Here, PBEsol calculations in VASP locate the strain along [100] under uniaxial stress that gives TiSn3Se4S4 (Cm) a transverse strain of -0.834 % to within 0.090 %. Only the settings -3, -1.5, +1.5 and +3 % are available for this search.

Starting at +1.5 %, the calculation gives -0.385 %. The value so far is too high. Since a crystal that is stretched in one direction usually shrinks across it, the search moves to +3 %, which gives -0.812 %. This result is close enough to -0.834 %, and the search ends after two runs.